The task is to find which of 10 films with (100) faces that contain oxygen has an electron affinity of 4.677 eV, give or take 0.100 eV. Each candidate is calculated in turn with revPBE, using SIESTA. The crystal structures used here had been relaxed beforehand with a different method, PBE. For each of the candidates, the band gap is known from previous calculations:

```
candidate        crystal structure    film  band gap (eV)
ZrHfO4(100)                  I-4m2   8.0 Å           3.90
TaVO5(100)                  Pmn2_1   9.4 Å           1.55
AlGaO3(100)                   C2/m   5.2 Å           2.28
ZrO2(100)                   Pca2_1   8.0 Å           3.72
NbAlO4(100)                   C2/m  17.5 Å           3.14
HfO2(100)                 P4_2/nmc   3.6 Å           3.98
SrZrTiPbO6(100)                I-4   5.7 Å           3.27
SiGeO4(100)                   Cmmm   6.1 Å           3.02
ZnSiO3(100)                   C2/m   5.0 Å           2.15
SiGeN2O(100)                  P2_1  19.3 Å           3.01
```

Among films with (100) faces that contain oxygen, a larger band gap has mostly gone together with a smaller electron affinity in earlier results, and the search makes use of this.

Starting with SrZrTiPbO6(100), we find an electron affinity of 1.314 eV. This is too low, so the next candidate should have a smaller band gap: TaVO5(100), with 1.55 eV. It gives 4.635 eV. This result is within the tolerance, and so this crystal is the answer to the search.